The question addressed is at which pressure the lattice parameter c of Ga2TeSe (P-6m2) reaches 15.43 Å, within 0.04 Å. This is answered by PBE+D3(BJ) calculations in the unnamed code. The runs are limited to 0, 1, 2, 3 and 4 GPa, and no other settings can be calculated.

A first run was made at 0 GPa, giving 16.13 Å. Because pressure usually shortens the lattice parameters, a value that is too high indicates on which side the next setting should lie. The run is therefore made with 1 GPa. It gives 15.82 Å. A linear estimate from the last two runs places the target near 2.3 GPa. The closest available setting is 2 GPa, where 15.60 Å was obtained. According to a straight line through the last two points, the target lies at about 2.8 GPa. A run at the nearest setting, 3 GPa, yielded 15.43 Å. The value is accepted, since it falls within the tolerance of the target. The search ends after four runs.